The biaxial strain in the (11-20) plane is sought at which GaN (wurtzite) has a minimum direct gap of 1.803 eV within 0.030 eV. Each run is a PBE calculation in VASP 6.6.1. Settings other than -1.2, 0, +1.2 and +2.4 % are not available.

First run: +1.2 %, with 1.509 eV. Too low. One run gives no direction, so a second is made at +2.4 %: 1.299 eV. The last two runs, joined by a straight line, reach the target at about −0.5 %. The run at 0 %, the nearest setting, yields 1.712 eV. The last step fell short in the right direction, so −1.2 %, further on, comes next: 1.799 eV. The result is within the tolerance, so the search stops here, after four runs.